In this section I look for the thickness of a film with (110) faces that brings the minimum direct gap of NaH (rock salt) to 5.16 eV, within 0.01 eV, with calculations done in GPAW at the PBE0@PBE level. The crystal structures used here had already been relaxed with PBE before these calculations were carried out. Only the settings 3.4, 5.1, 6.8 and 8.5 Å were available for the runs.

The first run, at 3.4 Å, gives 4.88 eV. A value below the target was obtained in the first run, which used a setting at one end of the range. The search is therefore continued on the one remaining side, with 6.8 Å. The result is 5.13 eV. The previous step went the right way without getting far enough, and so the next run at 8.5 Å, further on, gives 5.16 eV. With 5.16 eV at 8.5 Å, the target of 5.16 eV is met, and the search was completed in three runs.

Every run described in this section appears in the table below, ordered from first to last.

| thickness (Å) | minimum direct gap (eV) |
|---|---|
| 3.4 | 4.88 |
| 6.8 | 5.13 |
| 8.5 | 5.16 |